### Searching crystals of three elements for a wanted maximum zone-centre phonon frequency without LO shift

I am looking for a crystal among 11 crystals of three elements whose maximum zone-centre phonon frequency without LO shift is 427 cm⁻¹, within 20 cm⁻¹. Each candidate is calculated in turn with PBE in the unnamed code.

Each candidate's mean atomic mass is already available and appears in the table below.

```
candidate	structure	mean atomic mass (u)
Ga3InN4	Amm2	48
VSiC2	P3m1	26
NiRuSi2	P2_1	54
Si14GePb	P-42m	42
LiAl2Co	Heusler	30
Tl5BiSb4	I-4m2	172
Cd5Te2S3	R3m	91
Ti2AlC	P6_3/mmc	34
Al2In3P5	R3m	55
CoAuSn8	C222	121
NaCuCl2	P3m1	39
```

The choice is guided by earlier results for crystals of three elements. In these, crystals with a higher mean atomic mass mostly have a lower maximum zone-centre phonon frequency without LO shift.

VSiC2 is calculated first and gives 787 cm⁻¹. That is too high, so the next candidate should have a higher mean atomic mass: Cd5Te2S3, with 91 u. It gives 271 cm⁻¹. A straight line through the last two results puts the target at a mean atomic mass of about 71 u. Of those left, Al2In3P5 comes nearest (55 u). It gives 439 cm⁻¹. This is the crystal that was looked for, so the search ends here.